To find the share of Mn replaced by Ti that gives MnB2 (P6/mmm) a volume per atom of 8.5 Å³ (within 0.1 Å³), I ran a series of MACE-MPA-0 calculations in MACE. Of all the settings one might want, only 0, 33.3, 66.7 and 100 % can actually be computed.

At 66.7 % the result is 8.2 Å³. The result falls short of the target, but one point gives no direction. A run at 0 % gives 7.1 Å³. A linear estimate based on the last two runs suggests 85 %. The closest setting is 100 %, and the calculation there gives 8.5 Å³. That falls within the tolerance around the target, which ends the search.